Screening crystals that contain silicon for a given minimum direct gap

Which of 14 crystals that contain silicon has a minimum direct gap of 2.093 eV, within 0.200 eV? I calculate the minimum direct gap one candidate at a time with GLLB-SC in GPAW. The geometries come from an earlier relaxation with PBEsol. The table shows the mean atomic mass, which is known for all candidates.

<table>
<tr><th>candidate</th><th>structure</th><th>mean atomic mass (u)</th></tr>
<tr><td>Mg3ZnSi4As8</td><td>P1</td><td>53</td></tr>
<tr><td>Si2Ge3SnN8</td><td>Pm</td><td>36</td></tr>
<tr><td>NaSi</td><td>C2/c</td><td>26</td></tr>
<tr><td>Si2As3PO14</td><td>P1</td><td>27</td></tr>
<tr><td>SiGe3O8</td><td>R-3</td><td>31</td></tr>
<tr><td>ZrSi5N8</td><td>I-4</td><td>25</td></tr>
<tr><td>Si3GeC4</td><td>Amm2</td><td>26</td></tr>
<tr><td>SiTe2</td><td>I-42d</td><td>94</td></tr>
<tr><td>Hf2SiN4</td><td>I-42d</td><td>63</td></tr>
<tr><td>MgSiP2</td><td>Pna2_1</td><td>29</td></tr>
<tr><td>SiO2</td><td>P3_221</td><td>20</td></tr>
<tr><td>Si2SnC3</td><td>Cmc2_1</td><td>35</td></tr>
<tr><td>Si3Ge</td><td>Pmn2_1</td><td>39</td></tr>
<tr><td>RuSi</td><td>P2_13</td><td>65</td></tr>
</table>

For crystals that contain silicon, earlier results show mean atomic mass and minimum direct gap mostly moving in opposite directions: a higher mean atomic mass usually means a smaller minimum direct gap. I pick candidates accordingly.

First, Si2Ge3SnN8: 3.847 eV. Above the target, so the next candidate should have a higher mean atomic mass. Mg3ZnSi4As8, at 53 u, gives 1.973 eV. It matches the target of 2.093 eV, and I stop after two runs.